Goal: find the biaxial strain in the (001) plane at which ScAlN2 (P4/mmm) has a strain normal to the plane of 0.7 % within 0.1 %, using PET-MAD-S 1.6 calculations in UPET. Runs are possible only at -2.4, -1.2, +1.2 and +2.4 %.

Starting at -2.4 % yields 1.5 %. The value so far is too high. Since a crystal that is stretched in a plane usually gets thinner across it, the next run moves to -1.2 %, which gives 0.7 %. The target of 0.7 % is met within the tolerance, and the search is complete after two runs.